We seek the biaxial strain in the (100) plane at which the strain normal to the plane of TaSbO5 (Pm) comes to 1.35 %, within 0.10 %. Each run is a calculation with LDA in VASP. Calculations can be run only at the settings -1.6, -0.8, +0.8 and +1.6 %.

The first run, at +0.8 %, gives -0.74 %.

The value so far is too low. It is known that a crystal that is stretched in a plane usually gets thinner across it. The next setting is therefore -1.6 %, on the side this points to. It gives 1.33 %.

This lies within the tolerance. The search ends here.